### Screening of crystals that contain bromine for a target elastic constant C11

Calculations with PET-OMAD-S in UPET were performed for one candidate at a time, to identify which of 12 crystals that contain bromine has an elastic constant C11 of 37 GPa within 2 GPa.

The candidates and their volumes per atom, as obtained in earlier calculations, are as follows.

| candidate | structure | volume per atom (Å³) |
|---|---|---|
| Ca2AsBr | R-3m | 27.35 |
| K3BrCl2 | I4/mmm | 32.09 |
| ZnHgAsBr | R3m | 26.82 |
| Cs2PbI5Br | I4mm | 42.44 |
| Sr2H2BrCl | P4mm | 19.88 |
| BaBr2 | P-62m | 32.74 |
| K2IBr | P4/mmm | 39.34 |
| Tl2IBr | P4/mmm | 38.16 |
| Rb2SeBr6 | Fm-3m | 31.88 |
| MgZr2BrN3 | P4/mmm | 14.09 |
| Cs2AuPBr6 | P4/mmm | 30.53 |
| KBrO3 | R3m | 16.81 |

For crystals that contain bromine, earlier results indicate that the elastic constant C11 tends to be lower when the volume per atom is larger. This was used to select the next candidate.

1. For MgZr2BrN3, the first candidate, the calculated elastic constant C11 is 330 GPa.
2. To lower the result, a candidate with a larger volume per atom was selected: Cs2PbI5Br, with 42.44 Å³. It gives 13 GPa.
3. A straight line through the last two results puts the target at a volume per atom of about 40.29 Å³. Of the remaining candidates, K2IBr (39.34 Å³) comes nearest and gives 21 GPa.
4. From a straight line through the previous two results, the target corresponds to a volume per atom of about 33.14 Å³. BaBr2, at 32.74 Å³, is nearest among those left. Its result is 48 GPa.
5. The linear estimate from the last two results is a volume per atom of about 35.43 Å³. The closest remaining candidate is Tl2IBr, with 38.16 Å³, and it yields 28 GPa.

The search ended without a match. From the results obtained and the selection rule, the target crystal is expected to have a volume per atom between 32.74 Å³ and 38.16 Å³, but none of the untried candidates falls in this interval. The closest value was obtained for Tl2IBr, at 28 GPa.